Goal: a volume per atom of 12.221 Å³ (tolerance 0.020 Å³) for TiBiO3 (cubic perovskite), by adjusting the pressure. Method: PBE in VASP. The available settings are limited to 0, 2, 4 and 6 GPa, and I have no runs at any other value.

I started at 2 GPa and obtained 12.363 Å³.

The value so far is too high. Since pressure lowers the volume per atom, I moved to 4 GPa, which gave 12.233 Å³. The result lies within the tolerance of the target, so no further runs are needed.